Crystals of space group Pm that contain sulfur: selection by mean nearest-neighbour distance

This search covers 13 crystals of space group Pm that contain sulfur. The target is a mean nearest-neighbour distance of 2.4900 Å, within 0.0100 Å, calculated with PET-OMat-S in UPET for one candidate at a time. Each candidate's mean atomic mass is known beforehand and given in the table.

| candidate | mean atomic mass (u) |
|---|---|
| Zn6Te3Se2S | 80.4 |
| Zn3Hg2TeSe2S2 | 94.7 |
| Hg4SeS3 | 122.2 |
| Cd4SeS3 | 78.1 |
| Zn5HgS6 | 60.0 |
| Hg4TeSe2S | 140.0 |
| AlGa2In3Te4S4 | 82.1 |
| ZnCdSeS | 72.2 |
| Cu3AgAs4S4 | 60.5 |
| Zn4SeS3 | 54.6 |
| Al3Ga2InTe4S4 | 69.6 |
| BaZn4Pb7S12 | 93.1 |
| Mg2ZnCdS4 | 44.3 |

Among crystals of space group Pm that contain sulfur, a higher mean atomic mass has in earlier results mostly gone with a larger mean nearest-neighbour distance. The search makes use of this.

Starting with Cu3AgAs4S4, the result is 2.3079 Å. As the value is below the target, Zn3Hg2TeSe2S2 is tried next, having a higher mean atomic mass (94.7 u). It yields 2.4850 Å. This matches the target of 2.4900 Å within the tolerance, so the search is complete.